The aim is to find which of 9 crystals with the rock-salt structure has a minimum direct gap of 3.860 eV, within 0.080 eV. The minimum direct gap is calculated for one candidate at a time with HSE06 in PySCF. The crystal structures were relaxed beforehand with PBEsol, a different method from the one used for these values.

The following table gives the known mean atomic mass of every candidate.

| candidate | mean atomic mass (u) |
|---|---|
| RbF | 52.23 |
| CsH | 66.96 |
| CaO | 28.04 |
| CaSe | 59.52 |
| RbH | 43.24 |
| CaS | 36.07 |
| LiI | 66.92 |
| SrSe | 83.30 |
| CaTe | 83.84 |

The choice was guided by a trend found in earlier results for crystals with the rock-salt structure: where the mean atomic mass is higher, the minimum direct gap is mostly smaller.

1. The first calculation, for CaSe, yields a minimum direct gap of 4.094 eV.
2. This result is too high, so a crystal with a higher mean atomic mass is taken next: LiI, with 66.92 u. It gives 5.279 eV.
3. The calculation for LiI moved the result away from the target, in contradiction to the rule of thumb. The mean atomic mass alone does not decide the outcome, and further candidates are calculated. Since the result is too high, CaTe is chosen next for its higher mean atomic mass of 83.84 u. Its calculated value is 3.541 eV.
4. A linear estimate from the last two results places the target near a mean atomic mass of 80.73 u. The closest remaining candidate is SrSe (83.30 u), which gives 3.859 eV.

Its value lies within the tolerance, and it is thus the crystal sought.